This search looks for the biaxial strain in the (0001) plane at which the Fermi velocity of PdPt (R-3m) comes to 3.72 ×10⁵ m/s, within 0.01 ×10⁵ m/s. Each run uses PBEsol in VASP. Only the values -3, -2, -1 and 0 % can be sampled in the calculations.

At 0 %, the first run gives 3.49 ×10⁵ m/s.

Run one used the outermost setting, and the value came out too low. The remaining settings are all on one side. The search moved to −2 %. This run gave 3.60 ×10⁵ m/s.

Not far enough yet. Continuing in the same direction, the run at −3 % gives 3.72 ×10⁵ m/s.

The value is within the tolerance. No further runs are needed. The search took three runs.